# Finding the share of In replaced by Zr that gives In4CN3 (Pm-3m) a chosen volume per atom

The aim is to find the share of In replaced by Zr at which In4CN3 (Pm-3m) has a volume per atom of 12.359 Å³, within 0.050 Å³. Method: PET-OMat-S in UPET. Runs are possible only at the following settings: 0, 25, 50, 75 and 100 %.

The search starts at 25 %, with a result of 13.214 Å³. That is too high, and one run does not show which way to go. A second run at 75 % gives 12.581 Å³. A straight line through the two latest runs points to about 93 %. The run at 100 %, closest to it, gives 12.356 Å³. This is within the tolerance of the target, so the search ends.